## Picking one of the crystals that contain calcium by its band gap

Task: among 15 crystals that contain calcium, locate one whose band gap lies within 0.10 eV of 3.20 eV. Each candidate gets its own PBEsol calculation in GPAW 26.7.0. Earlier calculations give the formation energy for each candidate, listed in the table below.

| candidate | structure | formation energy (eV/atom) |
|---|---|---|
| Ca2ScTaO6 | Fm-3m | -3.141 |
| CaZnHgTe3 | P3m1 | -0.571 |
| CaTi2PbO6 | R3m | -2.758 |
| Ca2MgF6 | Immm | -3.728 |
| CaZrTiPbO6 | Amm2 | -2.841 |
| Ca4SbPO | I4mm | -1.689 |
| CaLaIn2 | I4/mmm | -0.544 |
| Ca2TiBiO6 | Fm-3m | -2.300 |
| CaCu2Ge2 | I4/mmm | -0.416 |
| BaCaCu2Si2 | Pmm2 | -0.304 |
| SrCaScReO6 | R-3m | -2.707 |
| Ca2ZrRuO6 | Fm-3m | -2.527 |
| Ca2ZrHfO6 | Fm-3m | -3.225 |
| CaZr2PbO6 | Amm2 | -2.929 |
| CaBAs | C2/m | 0.248 |

Among crystals that contain calcium, a higher formation energy mostly goes with a smaller band gap, according to earlier results. The search uses this to pick candidates.

We begin the search at CaTi2PbO6, which yields 2.37 eV.

We need a higher value and turn to Ca2ZrHfO6, with a lower formation energy of -3.225 eV/atom. It returns 3.44 eV.

From the last two results, a straight line places the target at a formation energy of about -3.120 eV/atom. Ca2ScTaO6, with -3.141 eV/atom, lies closest and yields 3.12 eV.

This crystal is the one the search looks for, so it stops here.